# Screening crystals that contain bismuth for a target mean nearest-neighbour distance

This search looks for a mean nearest-neighbour distance of 2.09 Å, within 0.05 Å, among 10 crystals that contain bismuth. Each candidate is calculated in turn, using PET-MAD-S 1.6 in UPET.

Candidates and their known mean atomic mass:

```
candidate           mean atomic mass (u)
ZnSiBi2 (R3m)                     127.86
TiCrBi2O8 (I-4)                    53.82
CuAg5Bi2 (Pm)                     127.61
CsRe2BiO8 (P-3m1)                  70.19
AuPdSnBi (P3m1)                   157.77
Mg3BiAs2P (P-6m2)                  66.10
BaBi2 (P6/mmm)                    185.10
ScPb2BiS6 (Fm-3m)                  86.07
Ba2Ag2BiSb (P-3m1)                136.86
AlGa2InBi2As2 (Pm)                106.13
```

Earlier results for crystals that contain bismuth show that those with a higher mean atomic mass mostly have a larger mean nearest-neighbour distance. This guides the choice.

We start with BaBi2. It gives 3.39 Å. The result is above the target. Next is Mg3BiAs2P, whose mean atomic mass is lower, at 66.10 u. It gives 2.58 Å. Too high. We pick a candidate with a lower mean atomic mass, TiCrBi2O8 (53.82 u). The result is 1.85 Å. After three runs, the search stopped without a hit. The expected range for the mean atomic mass is 53.82 u to 66.10 u. This follows from the results and the rule used to pick candidates. No untried candidate is inside this range. The best result was 1.85 Å, for TiCrBi2O8.